# Screening crystals that contain gallium by maximum zone-centre phonon frequency without LO shift: a guide for beginners

The task is to pick out, from 13 crystals that contain gallium, one that has a maximum zone-centre phonon frequency without LO shift of 370.6 cm⁻¹ within 20.0 cm⁻¹. We calculate the maximum zone-centre phonon frequency without LO shift for a single candidate at a time with PET-OMAD-S+D3(BJ), run in UPET. The table below lists the volume per atom of all candidates, taken from calculations done earlier.

\begin{tabular}{lr}
\hline
candidate & volume per atom (Å³) \\
\hline
Ga3AlN4 (R3m) & 11.0 \\
AlGaIn2Sb4 (R3m) & 30.5 \\
YScGaN3 (Imm2) & 11.5 \\
GaAlAs2 (R3m) & 22.1 \\
GaAlSb2 (P-4m2) & 27.9 \\
AlGaInP3 (Imm2) & 21.3 \\
GaP (zinc blende) & 19.5 \\
AlGa3B4Sb4N4 (P-6m2) & 16.0 \\
YScGa2N4 (R-3m) & 10.8 \\
GaB3P2N2 (Pmm2) & 12.7 \\
GaBiSeO6 (P312) & 11.8 \\
Sc3Ga2N5 (C2/m) & 10.3 \\
AlGa2BiN4 (Pm) & 12.7 \\
\hline
\end{tabular}

Earlier results for crystals that contain gallium show that those with a larger volume per atom mostly have a lower maximum zone-centre phonon frequency without LO shift, and we can use this to guide our choice. A first calculation for AlGaIn2Sb4 gives 319.0 cm⁻¹. The result is too low. Following our rule, we turn to GaAlSb2, which has a smaller volume per atom of 27.9 Å³, and obtain 335.4 cm⁻¹. Estimate by straight line: volume per atom ≈ 22.3 Å³. Next GaAlAs2 (22.1 Å³): 364.3 cm⁻¹. So this is the crystal we were looking for, with a result close enough to 370.6 cm⁻¹. The search took three runs.